# Screening crystals that contain rhenium for a target density of states near the Fermi level

We look for a crystal among 11 crystals that contain rhenium whose density of states near the Fermi level is 0.493 states/eV per atom, to within 0.010 states/eV per atom. Each candidate is calculated in turn, using PBE in SIESTA 5.4.2. Earlier calculations provide one mean nearest-neighbour distance per candidate. The table lists these values.

| candidate | mean nearest-neighbour distance (Å) |
|---|---|
| SrCaRe2Bi4 (P4mm) | 3.04 |
| Zr2V2ReW (C2/m) | 2.78 |
| FeReS4 (P2/m) | 2.27 |
| IrRe3 (I4/mmm) | 2.75 |
| ReMoP2 (P-3m1) | 2.45 |
| Zn4GaRe (F-43m) | 2.62 |
| Re3Mo (Pmm2) | 2.77 |
| Zr2Ta2ReW (C2/m) | 2.85 |
| ScRe2SiC (Cmcm) | 2.18 |
| NiReS4 (P2/m) | 2.32 |
| TiVRe (Imma) | 2.69 |

Earlier results for crystals that contain rhenium show that those with a larger mean nearest-neighbour distance mostly have a higher density of states near the Fermi level. This trend guides the choice of candidates. The search begins with ScRe2SiC, which gives a density of states near the Fermi level of 0.476 states/eV per atom. Too low, so we move to a larger mean nearest-neighbour distance. The candidate is FeReS4, at 2.27 Å. The calculation yields 0.355 states/eV per atom. The result for FeReS4 runs against the rule. Clearly mean nearest-neighbour distance is not the only factor. To bring the value up toward the target, we take ReMoP2, with a larger mean nearest-neighbour distance of 2.45 Å. Its result is 0.484 states/eV per atom. This matches the target of 0.493 states/eV per atom within the tolerance. It is the crystal that was sought.